### Which strain along [0001] under uniaxial stress brings Ga3InO6 (R3) to the wanted band gap?

At which strain along [0001] under uniaxial stress does the band gap of Ga3InO6 (R3) come to 1.97 eV, within 0.01 eV? We run revPBE calculations in GPAW to find out. A relaxation with PBE provides the crystal structures for these calculations. At present the workflow accepts just the settings -1.2, 0, +1.2 and +2.4 %.

Our first run uses 0 % and returns 1.93 eV. Since the value is too low and one point gives no direction, we make a second run at +1.2 %. It yields 1.88 eV. A linear estimate from the last two runs puts the target near −1.0 %. We run the nearest available setting, −1.2 %, and get 1.97 eV. This lies within the tolerance, and the search closes after three runs.